## Finding the pressure that gives ZrTiO4 (P-4m2) the lattice parameter c we want

The question here is simple: which pressure gives ZrTiO4 (P-4m2) a lattice parameter c of 4.9058 Å, to within 0.0100 Å? We answer it step by step with PET-OMAD-S+D3(BJ) calculations in UPET 0.3.1. Each calculation has to use one of the settings listed here: 0, 5, 10 and 20 GPa.

Starting at 0 GPa, we obtain 5.1018 Å.
At the moment the value is too high. It helps to recall that pressure usually shortens the lattice parameters. Following this, we choose 10 GPa, and the result is 4.9864 Å.
A straight line through the last two runs reaches the target at about 17.0 GPa. The nearest setting available is 20 GPa, which gives 4.9008 Å.
This is within the tolerance, so we can stop. At 20 GPa we have 4.9008 Å, after three runs in total.